## Searching crystals of space group P4/mmm that contain sulfur for a given volume per atom

Using PET-OMat-S in UPET, I calculate the volume per atom of one candidate at a time until one of 12 crystals of space group P4/mmm that contain sulfur reaches 29.5 Å³, within 0.4 Å³.

The table below gives the mean atomic mass of each candidate, which is known in advance.

```
candidate  mean atomic mass (u)
MgPbS2                     73.9
ScMnS2                     41.0
CdPbSeS                   107.7
Cd2SO                      68.2
Ba2CeMoS6                  70.3
HgPbSeS                   129.7
ZnPbSeS                    95.9
AgBiS2                     95.2
Sn3PbSe3S                 104.0
LiBiS2                     70.0
Ca2SeS                     47.8
Pb4Se3S                   137.2
```

Earlier results on crystals of space group P4/mmm that contain sulfur link a higher mean atomic mass to a larger volume per atom in most cases, and I rely on that when picking candidates. My first calculation is for CdPbSeS, and it gives 25.6 Å³. The result lies below the target. Next I take Pb4Se3S, with a higher mean atomic mass of 137.2 u, and obtain 29.3 Å³. This crystal meets the requirement, so no further candidates need to be checked.